At what biaxial strain in the (0001) plane does the mean nearest-neighbour distance of ZnS (wurtzite) reach 2.3048 Å, to within 0.0009 Å? Calculations with SCAN in GPAW answer the question. Only certain settings are open to the calculations here, namely -1.5, -1, -0.5 and 0 %.

The first run, at 0 %, gives 2.3237 Å. So far the value is too high. Since stretching a crystal usually moves its atoms apart, the next setting to try is -0.5 %, which gives 2.3172 Å.

The linear estimate from the two latest runs is about -1.45 %. Running at -1.5 %, the nearest possible setting, gives 2.3053 Å. Close enough to the target of 2.3048 Å, that result ends the search.